The task is to find, among 15 crystals that contain aluminium, a crystal with a mean nearest-neighbour distance of 2.516 Å, within 0.030 Å. Candidates are calculated one after another with r2SCAN+rVV10 in the unnamed plane-wave code. The following table gives the known mean atomic mass of every candidate.

```
candidate	structure	mean atomic mass (u)
Al3Rh	P6_3/mmc	46.0
Al3CoNiCu	Cmcm	43.7
Al4Ni3Pt	Pm	59.9
Y2Al8Co	P4/mmm	41.1
ScAl2GaP4	P4/mmm	36.6
Al4Si4Te3S	Pm	52.9
Al2O3	R3m	20.4
TiTaAl2	P2/m	70.7
Al3CoNi2	P-3m1	42.9
AlCuRh2	P4/mmm	74.1
ScZn2Al2InO8	C2/m	33.7
AlGaBi2	P-4m2	128.7
Al2Ni	P2_1/m	37.6
Sc3AlN4	P-43m	27.2
Ti3Al2Mo	P-3m1	48.9
```

Earlier results for crystals that contain aluminium show that those with a higher mean atomic mass mostly have a larger mean nearest-neighbour distance. This guides the choice of the next candidate.

The search opens with Sc3AlN4. Its mean nearest-neighbour distance is 1.997 Å. The result falls short of the target. The next candidate therefore has a higher mean atomic mass: AlCuRh2 (74.1 u), which gives 2.553 Å. The last two results indicate, by a linear estimate, a mean atomic mass of roughly 71.0 u. Among those left, TiTaAl2 with 70.7 u is nearest, and its result is 2.820 Å. This departs from the rule of thumb: TiTaAl2 lies further from the target. The mean atomic mass is thus not the only factor, and the search proceeds. Since the value lies above the target, Al3CoNiCu follows, with its lower mean atomic mass of 43.7 u. It yields 2.430 Å. According to a straight line through the last two points, the target lies at a mean atomic mass of about 49.7 u. The remaining candidate closest to this is Ti3Al2Mo (48.9 u), giving 2.686 Å. This is too high, so a crystal with a lower mean atomic mass is chosen next: Al3Rh, with a mean atomic mass of 46.0 u. It gives 2.498 Å. The result falls within the tolerance, and the search among the crystals stops here after six runs.